**Target volume per atom for RuSe4 (C2/m): a search over biaxial strain in the (001) plane**

Here the biaxial strain in the (001) plane is varied until the calculated volume per atom of RuSe4 (C2/m) lies within 0.1 Å³ of 22.1 Å³. All runs use r2SCAN+rVV10 in VASP. No runs can be made between the listed settings, which are -1.5, 0, +1.5 and +3 %.

The initial run is made at −1.5 % and returns 20.8 Å³.

The value obtained so far is too low. Because stretching a crystal usually gives it more volume, the search moves to 0 %, which gives 21.2 Å³.

Drawing a straight line through the two most recent results puts the target near +3.4 %, so the next run uses the closest available setting, +3 %, and obtains 22.1 Å³.

The result is within the tolerance, so the workflow accepts it and stops the search.

The following table gathers the runs from the preceding steps, kept in the order in which they were made.

| strain (%) | volume per atom (Å³) |
|---|---|
| −1.5 | 20.8 |
| 0 | 21.2 |
| 3 | 22.1 |